Question: which biaxial strain in the (0001) plane gives WMoTe3Se (P3m1) a band gap of 1.680 eV, within 0.020 eV? It is answered by runs with PBE0@PBE in GPAW 26.7.0. All structures come from an earlier relaxation with rev-vdW-DF2, a different method. Results can be obtained for -1.2, 0, +1.2 and +2.4 %, and for no other settings.

Run one is made at +1.2 % and gives 1.586 eV.
Since the value is too low and a single run gives no direction, a second run follows at 0 %, with 1.675 eV.
That result is close enough to the target of 1.680 eV, and the search stops after two runs.